**Searching crystals of space group P4/mmm for a given maximum zone-centre phonon frequency without LO shift**

The goal is to find, among 16 crystals of space group P4/mmm, a crystal whose maximum zone-centre phonon frequency without LO shift is 240 cm⁻¹ to within 20 cm⁻¹. The maximum zone-centre phonon frequency without LO shift was computed with PBE in the unnamed code, candidate by candidate. From earlier calculations we already know the bulk modulus of every candidate:

| candidate | bulk modulus (GPa) |
|---|---|
| Ta2SiC | 211.88 |
| Ca2TaAlO6 | 175.77 |
| Fe2NiRu | 148.55 |
| CaLa2CdAg4 | 51.43 |
| HfNbC2 | 266.73 |
| KPd2As2 | 41.07 |
| In2TeSe | 44.28 |
| K2TaBiO6 | 113.34 |
| SrCaGe2O6 | 161.10 |
| Cu2AgSn | 96.61 |
| TiVZn6 | 107.89 |
| Y2Al8Co | 86.05 |
| Lu2Ga8Cu | 70.10 |
| Ba2NbBiO6 | 110.32 |
| Sn2SeS | 50.73 |
| AlInPt5 | 179.92 |

The earlier results for crystals of space group P4/mmm point to a trend: a higher bulk modulus mostly goes along with a higher maximum zone-centre phonon frequency without LO shift. That's what guides the choice here.

First up: SrCaGe2O6, with a maximum zone-centre phonon frequency without LO shift of 731 cm⁻¹.

That's too high, so next is a crystal with a lower bulk modulus: KPd2As2, at 41.07 GPa. It gives 203 cm⁻¹.

A straight line through the last two results puts the target at a bulk modulus of about 49.48 GPa. Of the candidates left, Sn2SeS is closest (50.73 GPa), and it gives 92 cm⁻¹.

Sn2SeS went in the opposite direction to what the bulk modulus suggested, so the bulk modulus is only a rough guide. Since the result is below the target, I picked a crystal with a higher bulk modulus, Cu2AgSn with 96.61 GPa, and got 165 cm⁻¹.

From the last two results, a linear estimate gives a bulk modulus of about 143.75 GPa. Of the remaining crystals, Fe2NiRu is nearest with 148.55 GPa. Its result is 240 cm⁻¹.

It's within the tolerance, so this is the one. Total: five runs.